Which of 9 films with (010) faces has an ionisation energy of 5.253 eV, within 0.200 eV? I calculate the ionisation energy candidate by candidate with PBEsol in SIESTA.

Earlier calculations give the following band gap for the candidates.

| candidate | crystal structure | film | band gap (eV) |
|---|---|---|---|
| SiO2(010) | Pna2_1 | 7.1 Å | 3.8 |
| B4PN3(010) | Cm | 5.2 Å | 1.3 |
| Ta2O5(010) | Pmmn | 6.5 Å | 1.7 |
| CaCl2(010) | Pnnm | 12.8 Å | 5.2 |
| Nb2O5(010) | Pmmn | 19.5 Å | 0.9 |
| HfPt2TeSe5(010) | Cm | 3.8 Å | 0.5 |
| Al5InP6(010) | Cm | 5.9 Å | 0.4 |
| YSc2InN4(010) | C2/m | 8.2 Å | 0.7 |
| BaHfAg2O4(010) | C2/m | 5.1 Å | 0.9 |

Guide for the search: among films with (010) faces, earlier results show that a larger band gap mostly comes with a higher ionisation energy. Run 1: CaCl2(010), with an ionisation energy of 7.593 eV. Since the result exceeds the target, I choose SiO2(010), with a smaller band gap of 3.8 eV. It yields 8.041 eV. The result for SiO2(010) went against the expected direction, so the band gap is not all that matters. I carry on with the search. With the result above the target, I go to a smaller band gap and calculate YSc2InN4(010) (0.7 eV). It gives 3.246 eV. Drawing a straight line through the last two results gives a band gap of about 2.0 eV for the target. Of those left, Ta2O5(010) is closest, at 1.7 eV. The result is 5.386 eV. With this crystal the target is met, and I end the search after four runs.